This search covers 11 crystals that contain aluminium. The goal is a band gap of 7.3 eV, within 0.2 eV. Each candidate is calculated in turn with HSE06@PBE in GPAW. The input structures had been relaxed with PBEsol. For every candidate, the mean atomic mass is already available. The list follows.

```
candidate,mean atomic mass (u)
YAlGaN3 (Cm),37.9
LiAlSi2O6 (C2/c),18.6
Al2GaBN4 (P3m1),23.8
Al3AsP2 (C222),36.3
AlGaIn2As3P (Cm),72.8
InAlN2 (P-6m2),42.5
GaAlN2 (Ima2),31.2
YAl2GaO6 (R3),30.9
AlGa2As3 (I-4m2),65.2
Al2Ga3As5 (Cm),63.8
Ca2TaAlO6 (P4/mmm),38.4
```

For crystals that contain aluminium, earlier data link mean atomic mass and band gap in opposite directions. A higher mean atomic mass mostly comes with a smaller band gap. The search follows this link. For Al2GaBN4, the first candidate, the band gap is 4.9 eV. The last result is too low. A lower mean atomic mass should help, so LiAlSi2O6 (18.6 u) is calculated. It gives 7.4 eV. LiAlSi2O6 meets the target with 7.4 eV.